# Exercise: choosing among crystals that contain tin by mean nearest-neighbour distance

Exercise: which of 12 crystals that contain tin has a mean nearest-neighbour distance of 1.699 Å, within 0.030 Å? The mean nearest-neighbour distance is calculated with MACE-MPA-0 in MACE, one candidate at a time.

Each candidate's mean atomic mass is available from the start:

<table>
<tr><th>candidate</th><th>structure</th><th>mean atomic mass (u)</th></tr>
<tr><td>Ni6Sn2BiSb</td><td>Pmm2</td><td>92.03</td></tr>
<tr><td>Sn7C</td><td>Amm2</td><td>105.37</td></tr>
<tr><td>Cu2SnBi</td><td>P-6m2</td><td>113.70</td></tr>
<tr><td>Si2GeSnO8</td><td>P3</td><td>31.29</td></tr>
<tr><td>Tl2SnAs2S6</td><td>P-3</td><td>79.06</td></tr>
<tr><td>AuPd2Sn</td><td>P-6m2</td><td>132.13</td></tr>
<tr><td>NdCuSn</td><td>P6_3mc</td><td>108.83</td></tr>
<tr><td>GeSn2C</td><td>P6_3mc</td><td>80.52</td></tr>
<tr><td>Ge7Sn</td><td>Amm2</td><td>78.39</td></tr>
<tr><td>BaHf2SnO6</td><td>P4/mmm</td><td>70.90</td></tr>
<tr><td>ZnCdSn2Sb4</td><td>Aem2</td><td>112.78</td></tr>
<tr><td>SiGeSn2O8</td><td>C2/m</td><td>38.84</td></tr>
</table>

Guide: in earlier results for crystals that contain tin, the mean nearest-neighbour distance is mostly larger where the mean atomic mass is higher. We start with Ni6Sn2BiSb: 2.520 Å. To bring the value down, we choose a lower mean atomic mass. Si2GeSnO8 has 31.29 u and gives 1.690 Å. This is the one looked for. It agrees with 1.699 Å within the tolerance.